### Finding a target band gap among crystals of space group Pm that contain nitrogen

We look for a band gap of 3.6 eV, within 0.1 eV, among 14 crystals of space group Pm that contain nitrogen. Each candidate is calculated separately. The method is r2SCAN, the program GPAW. Before these calculations, all structures had been relaxed with PBE. The mean atomic mass is already known for every candidate. The table lists it.

```
candidate     mean atomic mass (u)
Al3BP2N2                     22.71
Al2GaInP2N2                  41.06
Nb3Ga3N8                     42.85
Al3GaP2N2                    30.08
Si3Ge3N8                     29.59
ScAl2GaN4                    28.08
Nb3AlGa2N8                   39.80
Nb3Al3N8                     33.69
AlGaSb2N4                    49.53
Si2Ge3SnN8                   36.06
Al3Ga3In2N8                  39.49
GaAl3N4                      25.84
HfSi2Ge3N8                   40.33
AlGa2InAs2N2                 57.39
```

Earlier results for crystals of space group Pm that contain nitrogen show a pattern. Those with a higher mean atomic mass mostly have a smaller band gap. We use this to choose the next candidate.

We start with Nb3AlGa2N8. The result is 1.9 eV. This is too low. So we pick a crystal with a lower mean atomic mass: ScAl2GaN4, with 28.08 u. It gives 3.6 eV. So this is the crystal we were looking for.